Screening crystals that contain molybdenum for a target formation energy

Using PBEsol in VASP 6.6.1, candidates from 12 crystals that contain molybdenum are calculated one after another until one has a formation energy of −1.0024 eV/atom, within 0.0800 eV/atom. Known mean atomic masses of the candidates:

\begin{tabular}{lrr}
\hline
candidate & structure & mean atomic mass (u) \\
\hline
MgCuMo2O8 & P2 & 33.98 \\
W6Mo & Fmmm & 171.28 \\
HfNiMo & Imma & 111.04 \\
Ti6TaCu4Mo & I4/mmm & 68.19 \\
Ca2NiMoO6 & Fm-3m & 33.08 \\
Zr2V3W4Mo & Cmm2 & 116.66 \\
WMo & P2\_1/m & 139.90 \\
MoSnSe4 & I-4 & 88.42 \\
MgCdMo2O8 & P2 & 38.05 \\
AlFeMo & I4mm & 59.59 \\
HfMo2N3 & Cm & 68.74 \\
In4Mo & Immm & 111.05 \\
\hline
\end{tabular}

Among crystals that contain molybdenum, a higher mean atomic mass has mostly gone with a higher formation energy in earlier results, and the choice follows this.

In4Mo is run first and yields 0.4870 eV/atom. Too high. Next comes MgCdMo2O8, with a lower mean atomic mass of 38.05 u, giving −2.0828 eV/atom. On a straight line through the last two points, the target lies near a mean atomic mass of 68.74 u. HfMo2N3 (68.74 u) is nearest and yields −0.9833 eV/atom. This is the crystal the search was for, and no further candidate is checked.